Target: a transverse speed of sound of 2.232 km/s for Ga4BiSb3 (Pmm2), within 0.010 km/s. Variable: share of Ga replaced by Al. Method: PET-MAD-S 1.6 in UPET. Only the settings 0, 25, 50, 75 and 100 % are accessible to the calculations.

The first run, at 75 %, gives 2.297 km/s.

Since the value is too high and its dependence on the setting is not yet known, a second run is made at 25 %. It gives 2.200 km/s.

A straight line through the two latest results gives about 41 %. The nearest setting that can be used is 50 %. It gives 2.236 km/s.

This meets the target of 2.232 km/s within the tolerance, and the search is complete after three runs.